**Screening crystals that contain hafnium by volume per atom**

The search covers 15 crystals that contain hafnium and seeks a volume per atom of 13.85 Å³, within 0.30 Å³. Each step is one SevenNet-l3i5 calculation in SevenNet.

Each candidate's mean atomic mass, known in advance, is given below.

```json
[
  {"candidate": "Hf3TiO8 (Amm2)", "mean atomic mass (u)": 59.3},
  {"candidate": "Hf3Nb3Al2C4 (P3m1)", "mean atomic mass (u)": 76.3},
  {"candidate": "KLaHfTiO6 (F-43m)", "mean atomic mass (u)": 50.0},
  {"candidate": "SrHfO3 (I4/mcm)", "mean atomic mass (u)": 62.8},
  {"candidate": "HfSiSn2O8 (P2/m)", "mean atomic mass (u)": 47.7},
  {"candidate": "ZrHfCrN3 (P3m1)", "mean atomic mass (u)": 60.6},
  {"candidate": "HfTiNb2O8 (Cmm2)", "mean atomic mass (u)": 45.0},
  {"candidate": "Ba3ZrHf2O9 (P4/mmm)", "mean atomic mass (u)": 66.9},
  {"candidate": "HfAlPd (half-Heusler)", "mean atomic mass (u)": 104.0},
  {"candidate": "ZrHf3S8 (P-42m)", "mean atomic mass (u)": 73.6},
  {"candidate": "Hf2VRe3 (P6_3/mmc)", "mean atomic mass (u)": 161.1},
  {"candidate": "HfMo (Cmmm)", "mean atomic mass (u)": 137.2},
  {"candidate": "Sr3HfNb2O9 (P-3m1)", "mean atomic mass (u)": 51.4},
  {"candidate": "HfCoPt6 (P4/mmm)", "mean atomic mass (u)": 176.0},
  {"candidate": "HfTi4VN6 (P3m1)", "mean atomic mass (u)": 42.1}
]
```

The choice uses a trend from earlier results for crystals that contain hafnium: where the mean atomic mass is higher, the volume per atom is mostly larger.

1. Starting with ZrHfCrN3, the calculation gives 10.82 Å³.
2. The value falls short of the target, so the choice moves to a higher mean atomic mass. Hf3Nb3Al2C4 (76.3 u) gives 14.48 Å³.
3. A straight line through the last two results puts the target at a mean atomic mass of about 73.6 u. Of those left, ZrHf3S8 (73.6 u) is nearest and gives 20.81 Å³.
4. ZrHf3S8 moved the result away from the target, against the rule of thumb. So mean atomic mass is not all that counts. The search continues. Since the value is too high, the next candidate has a lower mean atomic mass: SrHfO3, with 62.8 u. Result: 13.92 Å³.

This matches the target of 13.85 Å³, so this crystal is the one sought. The search ends after four runs.